At what biaxial strain in the (0001) plane does Cd2AsCl (P3m1) have a maximum zone-centre phonon frequency without LO shift of 206 cm⁻¹, within 3 cm⁻¹? This is determined by calculation, using PBE in VASP 6.6.1. Runs are limited to -3.6, -2.4, -1.2 and 0 %, and no intermediate settings are available.

The first run, at 0 %, gives 199 cm⁻¹. Starting from an extreme setting produced a value that is too low, so every remaining candidate lies on the opposite side. Running −2.4 % next yields 228 cm⁻¹. The results at −2.4 % and 0 % straddle the target. A run at −1.2 %, in between, gives 214 cm⁻¹. No available setting is acceptable. The results for −1.2 % and 0 %, adjacent in the range, lie either side of the target of 206 cm⁻¹ but both outside tolerance. 0 % gives the nearer value, 199 cm⁻¹, and linear interpolation suggests about −0.6 %.